Selection of crystals of space group P6_3/mmc with a given volume per atom

Among 13 crystals of space group P6_3/mmc, a crystal with a volume per atom within 0.4 Å³ of 15.0 Å³ is sought. Each candidate is calculated in turn with SevenNet-l3i5, using SevenNet. For all candidates, the mean atomic mass is known in advance:

```
candidate  mean atomic mass (u)
Mg2GaInO5                 34.79
TaGe                     126.79
HgBiO2                   110.39
MnSi                      41.51
CoSi                      43.51
AlRh3                     83.93
CsMgI3                   107.58
AlCuO2                    30.63
Rh3W                     123.14
BaSrMn2O6                 43.08
SrMnO3                    38.11
Cd5Cu2                    98.45
Hf2InC                   120.95
```

For crystals of space group P6_3/mmc, earlier results indicate that the volume per atom is mostly larger where the mean atomic mass is higher. The choice of candidates follows this.

A first calculation for BaSrMn2O6 gives 12.9 Å³. This is too low, so a crystal with a higher mean atomic mass is next: CoSi, with a mean atomic mass of 43.51 u. It gives 15.2 Å³. This result lies within the tolerance, so this crystal is the one looked for.